# Sifting through crystals of space group P-6m2 for a given maximum zone-centre phonon frequency without LO shift

Calculations with r2SCAN in the unnamed code are made one candidate at a time, to find which of 13 crystals of space group P-6m2 has a maximum zone-centre phonon frequency without LO shift of 526.2 cm⁻¹, within 20.0 cm⁻¹.

As a starting point, here is the volume per atom of each candidate from earlier calculations.

```
candidate  volume per atom (Å³)
Na6BiSb                   29.92
HfNb2WN4                  10.73
NbAlW                     16.73
HfWN2                     10.95
ZrNb2MoN4                 10.79
ScIn3C3                   17.88
Sc5GaN6                   13.01
ZrVC2                     13.01
La3ScGe3                  28.95
W2SiGe                    15.33
TiSiO4                    20.43
Au2PdSn                   20.75
LaLuO3                    19.98
```

For crystals of space group P-6m2, earlier calculations suggest that the maximum zone-centre phonon frequency without LO shift is mostly lower when the volume per atom is larger. The choice of candidates follows that trend.

The search starts with HfWN2, which gives 606.9 cm⁻¹. Since the value is above the target, ZrVC2 follows, its volume per atom of 13.01 Å³ being larger. It returns 755.2 cm⁻¹. With ZrVC2, the value drifts away from the target despite the rule of thumb. So volume per atom is only part of the picture, and the search carries on. Since the value is above the target, ScIn3C3 follows, its volume per atom of 17.88 Å³ being larger. It returns 530.3 cm⁻¹. That matches the target of 526.2 cm⁻¹, so this crystal is the one sought.